How to tune the work function of VSnSe4 (single layer) through the biaxial strain in its plane

For VSnSe4 (single layer), we want to find the biaxial strain in its plane at which the work function comes to 5.466 eV, within 0.007 eV. We answer this with calculations using PBE in GPAW. The settings available to us are limited to -0.75, 0, +0.75 and +1.5 %, so the search has to stay within these values.

Our first calculation is at 0 %, and the result is 5.514 eV. The result is higher than we want, but one run cannot tell us the direction to take. We therefore make a second run at -0.75 %, which gives 5.468 eV. Because this is within the tolerance, the search is finished after two runs.